## Screening crystals of space group I-4m2 by density

Calculations in VASP 6.6.1 with r2SCAN give the density of one candidate at a time. The search covers 8 crystals of space group I-4m2. The target is 6.3 g/cm³, within 0.1 g/cm³. For every candidate, the mean atomic mass is known in advance:

```json
[
  {"candidate": "In2SnTe4", "mean atomic mass (u)": 122.68},
  {"candidate": "TiSiO4", "mean atomic mass (u)": 23.32},
  {"candidate": "In2BAsP2", "mean atomic mass (u)": 62.89},
  {"candidate": "GaIn2P3", "mean atomic mass (u)": 65.38},
  {"candidate": "NbVO4", "mean atomic mass (u)": 34.64},
  {"candidate": "GeBiSbS4", "mean atomic mass (u)": 75.94},
  {"candidate": "Cd5Te3Se2", "mean atomic mass (u)": 110.28},
  {"candidate": "AlIn2P3", "mean atomic mass (u)": 58.26}
]
```

We can use a trend here. Earlier results for crystals of space group I-4m2 show that the density is mostly higher where the mean atomic mass is higher. This points to the next candidate.

The search begins with GeBiSbS4. It gives 5.3 g/cm³.

This falls short. A higher mean atomic mass should help, so In2SnTe4 is tried. Its mean atomic mass is 122.68 u, its result 6.3 g/cm³.

The search ends with In2SnTe4. Its value of 6.3 g/cm³ lies within the tolerance. Total: two runs.